Adjustment of share of Sn replaced by Pb to reach a target distance to the site's neighbours in MnCoSn2 (Heusler)

The question considered here is the share of Sn replaced by Pb at which MnCoSn2 (Heusler) attains a distance to the site's neighbours of 2.80 Å, with a tolerance of 0.02 Å. Calculations with PBEsol, carried out in VASP, are used to answer it. Calculations are available only at 0, 6.25, 12.5 and 25 %.

The search begins at 12.5 %, where the result is 2.88 Å. The value is too high, and one run alone does not indicate the direction of change. A second run at 25 % is therefore made, giving 2.90 Å. The result moved the wrong way. A run at 6.25 %, on the opposite side, gives 2.84 Å. Since the previous step went the right way but fell short, the next setting lies further on, at 0 %. It gives 2.73 Å. The results for 0 % and 6.25 %, two neighbouring settings, enclose the target of 2.80 Å, and no setting between them is available. Neither result is within the tolerance. The closer one is 6.25 %, with 2.84 Å, and a straight-line estimate reaches the target at about 4.0 %.

The following table gives all runs in the order in which they were made.

| share replaced (%) | mean distance to neighbours (Å) |
|---|---|
| 12.5 | 2.88 |
| 25 | 2.90 |
| 6.25 | 2.84 |
| 0 | 2.73 |